We determine the pressure at which the band gap of Mg2C3 (Pnnm) reaches 1.83 eV within 0.01 eV, using r2SCAN calculations in VASP 6.6.1. Calculations are available only at the following settings: 0, 3, 6 and 12 GPa.

The first run, at 0 GPa, gives 1.97 eV. With the first result, obtained at the end of the range, exceeding the target, the remaining candidates all lie on one side. 6 GPa follows and yields 1.91 eV. The linear estimate is 14.0 GPa. The nearest setting, 12 GPa, is calculated next and gives 1.83 eV. This lies within the tolerance, and the search ends.